Screening crystals that contain selenium for a specified band gap

Out of 15 crystals that contain selenium, I looked for one with a band gap of 1.001 eV, within 0.080 eV. Each candidate was calculated in turn using WC in ABINIT. All structures had first been relaxed with PBEsol, and these relaxed structures were then used for the calculations. Below is a table of the candidates with their mean atomic mass, which is already known.

| candidate | mean atomic mass (u) |
|---|---|
| ZnCd3Te2Se2 (Pm) | 102.0 |
| Pb2TeSe (R-3m) | 155.2 |
| TaVSe5 (I4mm) | 89.5 |
| Cs2Pt3Se2S2 (Fmm2) | 119.2 |
| Mg2Cd2Te3Se (Fmm2) | 91.9 |
| Zn3BeSe4 (P-43m) | 65.1 |
| Sn4Se3S5 (Cm) | 72.7 |
| Sn4SeS7 (R3m) | 64.9 |
| Sc4Te3Se3 (C2) | 80.0 |
| ZnBe3Se4 (P-43m) | 51.0 |
| Cd3HgTe2Se2 (Pm) | 118.9 |
| TeSe (P4/mmm) | 103.3 |
| ZnSe (P6_3mc) | 72.2 |
| Mg2TeSe (Pmn2_1) | 63.8 |
| AlAgSe2 (I-42d) | 73.2 |

Earlier results for crystals that contain selenium show that those with a higher mean atomic mass mostly have a smaller band gap, and this was used to guide the choice of candidates.

The search started with TaVSe5, giving a band gap of 0.000 eV. The result falls short of the target, so ZnBe3Se4 was chosen for its lower mean atomic mass (51.0 u). It gives 2.554 eV. Based on a straight line through the last two results, the mean atomic mass needed is about 74.4 u. The closest remaining candidate is AlAgSe2 (73.2 u), giving 1.044 eV. The result is within the tolerance of the target, which means this is the crystal being looked for. The search took three runs.